## Worked example: which biaxial strain in the (100) plane yields the wanted volume per atom for TaNbV2O10 (Pm)

Our target is a volume per atom of 16.59 Å³ for TaNbV2O10 (Pm), with a tolerance of 0.03 Å³. The quantity to vary is the biaxial strain in the (100) plane. Calculations are done with PET-OMat-S in UPET. The allowed settings are -0.5, 0, +0.5 and +1 %, and no others.

Start with a run at +0.5 %. This gives 16.76 Å³. We have a value that is too high. It is known that stretching a crystal usually gives it more volume. That points the search toward 0 %. With 0 % we obtain 16.58 Å³. This is within the tolerance. The search ends here.